The question is which of 9 crystals of space group P4/mmm that contain nickel has a Debye temperature of 482.8 K, within 8.0 K. I calculate the Debye temperature for one candidate at a time with PET-OMat-S in UPET 0.3.1.

For each candidate the mean nearest-neighbour distance is available from earlier calculations and is listed here.

```
candidate,mean nearest-neighbour distance (Å)
Mn4In5Ni,2.826
InNiCu2,2.649
NbAl3Ni2,2.555
CoNi,2.458
Mn4Al5Ni,2.581
Al4Ni3Ag,2.532
NiW,2.655
Mn4Ga5Ni,2.605
Ti2NiMo,2.673
```

Guide for the search: among crystals of space group P4/mmm that contain nickel, earlier results show that a larger mean nearest-neighbour distance mostly comes with a lower Debye temperature.

I begin with InNiCu2 and obtain a Debye temperature of 310.9 K.

With the result below the target, I go to a smaller mean nearest-neighbour distance and calculate CoNi (2.458 Å). It gives 485.4 K.

The result is close enough to 482.8 K, so this crystal is my answer.